Goal of this search: a volume per atom of 13.97 Å³ for Ta2VMoO8 (Cm), with a tolerance of 0.02 Å³. The setting varied is biaxial strain in the (001) plane. Calculations use PET-OMat-S in UPET. Each run must use one of the listed settings. These are -1, -0.5, 0, +0.5 and +1 %.

At -1 %, the first run gives 13.69 Å³.

Here the result is too low. It is known that stretching a crystal usually gives it more volume. Following this, we try -0.5 %. It yields 13.78 Å³.

The linear estimate from the last two runs is +0.56 %. Nearest to that is +0.5 %, which gives 13.97 Å³.

The result matches 13.97 Å³ within the tolerance. We stop here.